Among 8 crystals of 5 elements, one is sought whose mean nearest-neighbour distance is 2.07 Å within 0.04 Å. Calculations with PBEsol in VASP 6.6.1 are run on one candidate after another.

For guidance, here is the known mean atomic mass of each candidate.

```
candidate,structure,mean atomic mass (u)
Zn2Cu4GeSnSe8,Amm2,75.5
TaNb3In2Ge4Sb2,I4mm,101.9
TiSiGeSnO8,Imm2,32.9
Na2InH4BrO4,P4/nmm,25.7
Ge2BiSbTe4Se,Cm,118.4
SrCaZrMnO6,Pmmm,37.0
ZnBeGe2As2P2,C2,53.9
Ta2W3MoB2P2,Pm,109.3
```

We can use a trend seen before in crystals of 5 elements: a higher mean atomic mass mostly comes with a larger mean nearest-neighbour distance. It points to the next candidate.

First up is Zn2Cu4GeSnSe8, with a mean nearest-neighbour distance of 2.40 Å. That is above the target. A crystal with a lower mean atomic mass should help, so ZnBeGe2As2P2 (53.9 u) is next, giving 2.26 Å. Since the result is too high, we turn to SrCaZrMnO6, which has a lower mean atomic mass (37.0 u). It gives 2.08 Å. This crystal meets the target, and we stop.